The task is to find, among 12 crystals of two elements, a crystal whose Drude plasma energy is 3.41 eV to within 0.20 eV. Candidates are computed one by one with PBE in Quantum ESPRESSO 7.5. From earlier calculations, the candidates have these values of Fermi velocity:

```
candidate	mean Fermi velocity (×10⁵ m/s)
LaPd3 (Cu3Au type)	7.229
Pt3Pb (Cu3Au type)	2.918
Au2Pt (I4/mmm)	7.711
AlP2 (P6/mmm)	11.296
YHg (CsCl type)	3.637
IrRu2 (Immm)	5.641
Cu3Au (Cu3Au type)	8.549
Al2Co (I4/mmm)	3.150
Ga2Au (antifluorite)	11.155
Ti2N (R-3m)	2.932
TiC (rock salt)	5.697
SrTl (CsCl type)	7.565
```

For crystals of two elements, previous results suggest that the Drude plasma energy is mostly higher where the Fermi velocity is higher. The choice is guided by this. Our first choice is AlP2. Its Drude plasma energy is 10.55 eV. Too high. The next candidate, Pt3Pb, has a lower Fermi velocity (2.918 ×10⁵ m/s) and gives 2.06 eV. A straight line through the last two results puts the target at a Fermi velocity of about 4.250 ×10⁵ m/s. Of the candidates left, YHg comes nearest (3.637 ×10⁵ m/s), and it gives 4.43 eV. Fitting a straight line to the last two results gives a Fermi velocity of about 3.328 ×10⁵ m/s for the target. The best match left is Al2Co, with 3.150 ×10⁵ m/s, and it gives 3.45 eV. The search is therefore over: this crystal meets the requirement.